Aim: to find the strain along [001] under uniaxial stress at which the minimum optical phonon frequency of NiSi2 (fluorite) reaches 274.1 cm⁻¹, within 2.0 cm⁻¹. Method: PET-OMat-S calculations in UPET. The available settings are limited to 0, +1.2, +2.4 and +3.6 %, and each run uses one of these.

First setting: 0 %. Result: 293.0 cm⁻¹.

The first run used an end setting of the range and its result was too high, so only settings on one side remain. The next is +1.2 %, which gives 280.1 cm⁻¹.

Not far enough yet. The next setting, +3.6 %, lies further in the same direction and returns 260.7 cm⁻¹.

On a linear estimate the target lies at about +1.9 %. Of the settings available, +2.4 % is nearest. It gives 269.8 cm⁻¹.

The target of 274.1 cm⁻¹ falls between the results for +1.2 % and +2.4 %, which are neighbouring settings, and no available setting lies between them. Both results miss the tolerance. The better of the two is +2.4 %, with 269.8 cm⁻¹, and a straight-line estimate puts the target at about +1.9 %.